## Search for a target elastic constant C12 among crystals of four elements

This section identifies which of 12 crystals of four elements has an elastic constant C12 of 22.59 GPa, within 5.00 GPa. The elastic constant C12 is calculated for one candidate at a time with PET-OMat-S in UPET 0.3.1.

Values of mean nearest-neighbour distance for the candidates, obtained in earlier calculations, are collected in the table below.

```
candidate           mean nearest-neighbour distance (Å)
GaCo2NiN (P4/mmm)                                 2.029
TiMnAl2O6 (R3)                                    1.905
ScGaIn2O6 (P-6m2)                                 2.059
VMoSi2C4 (P3m1)                                   1.917
Y3V3Tl2C2 (P-4m2)                                 2.395
GaInBiSb (R3m)                                    2.805
NaLaSn2S6 (P4/mmm)                                2.718
Cd2GePbAs4 (I-4)                                  2.573
Ta2NbCN2 (P-6m2)                                  2.246
Si3GePbC5 (R3m)                                   1.931
Li2MnZnO4 (P-6m2)                                 1.944
AlCdSbSe (R3m)                                    2.579
```

In earlier work on crystals of four elements, crystals with a larger mean nearest-neighbour distance were mostly found to have a lower elastic constant C12. The search uses this tendency to select candidates. The first candidate is Ta2NbCN2, with an elastic constant C12 of 166.11 GPa. The value lies above the target. The search therefore moves to GaInBiSb, with a larger mean nearest-neighbour distance of 2.805 Å, and obtains 24.40 GPa. The result matches the target of 22.59 GPa within the tolerance, so this is the crystal that was looked for.